The lattice parameter a of Sn3N4 (Fd-3m) depends on the pressure. Target: 8.8480 Å, tolerance 0.0080 Å. Each run is a PET-MAD-S 1.6+D3(BJ) calculation in UPET. The run grid is fixed at 0, 3, 6, 9 and 12 GPa. Points between these settings cannot be run.

We begin at 0 GPa and get 9.0089 Å. The last result was too high. The next step follows because pressure usually shortens the lattice parameters. It is 6 GPa, which gives 8.9214 Å. A linear estimate puts the target near 11.0 GPa. The run at 12 GPa, the nearest available, gives 8.8455 Å. The result is close enough to 8.8480 Å. The search ends here, after three runs.